We seek, among 14 films with (001) faces that contain copper, one whose surface energy is 2.28 J/m² within 0.08 J/m², calculating the surface energy of one candidate at a time with PBEsol in the unnamed code.

Earlier calculations give the following values of mean nearest-neighbour distance for the candidates.

| candidate | crystal structure | film | mean nearest-neighbour distance (Å) |
|---|---|---|---|
| Zn2CuAs2O8(001) | P-1 | 6.3 Å | 1.7522 |
| AlCo2Cu(001) | C2/c | 6.2 Å | 2.4118 |
| Zr2Cu(001) | I4/mmm | 22.1 Å | 2.8048 |
| Hf2Cu(001) | I4/mmm | 22.0 Å | 2.7870 |
| MgCu4P2(001) | P4_2/mnm | 5.6 Å | 2.2901 |
| MgAl2Cu(001) | Cmcm | 10.6 Å | 2.5183 |
| Ba2CuP2O8(001) | C2/m | 6.6 Å | 1.7345 |
| Cu2AgSn(001) | Cmcm | 6.6 Å | 2.6807 |
| CoCu3(001) | Cmcm | 7.0 Å | 2.3984 |
| CuPbAsO4(001) | P-1 | 15.0 Å | 1.8268 |
| CuPSe(001) | Pnma | 10.7 Å | 2.2188 |
| CuAsS(001) | Pnma | 5.4 Å | 2.1539 |
| Cu(001) | fcc | 10.7 Å | 2.4919 |
| Cu3Sn(001) | Pmmn | 9.6 Å | 2.5617 |

The choice is guided by earlier results for films with (001) faces that contain copper, in which those with a larger mean nearest-neighbour distance mostly also have a higher surface energy.

The first candidate is MgCu4P2(001). Its surface energy: 1.17 J/m². Too low. Next candidate, larger in mean nearest-neighbour distance: Zr2Cu(001) (2.8048 Å), with 2.31 J/m². This meets the target of 2.28 J/m², so the search ends with this crystal.